Which of 10 films that contain arsenic has an electron affinity of 3.440 eV, within 0.040 eV? We answer this by calculating the electron affinity of one candidate after another with HSE03 in VASP. The calculations start from structures previously relaxed with r2SCAN.

Values of band gap for all candidates, known from earlier calculations, are collected in the table below.

```
candidate          crystal structure    film  band gap (eV)
Ga5Sb2As2P(11-20)                R3m   4.1 Å          1.826
GaIn2SbAs2(100)                 Imm2   6.5 Å          0.791
Al2In3As5(11-20)                 R3m   6.3 Å          0.882
BAs(110)                 zinc blende  15.2 Å          0.831
InAs(001)                       Pa-3   3.8 Å          2.188
Ga2InAs3(010)                   Imm2   6.2 Å          0.529
GaAs(001)                       Pa-3  10.6 Å          1.059
Ga3Sb2As(100)                  I-4m2   8.5 Å          0.973
Ga3AsN2(110)                  Cmc2_1  10.3 Å          1.899
Al2Ga3As5(100)                 I-4m2   8.0 Å          1.559
```

Earlier results for films that contain arsenic link a larger band gap to a smaller electron affinity in most cases, and the candidates are chosen accordingly.

1. The first candidate is Ga2InAs3(010), with a calculated electron affinity of 4.758 eV.
2. The value is too high. We therefore turn to InAs(001), whose band gap is larger at 2.188 eV, and obtain 3.444 eV.

This matches the target of 3.440 eV, so the search ends with this crystal.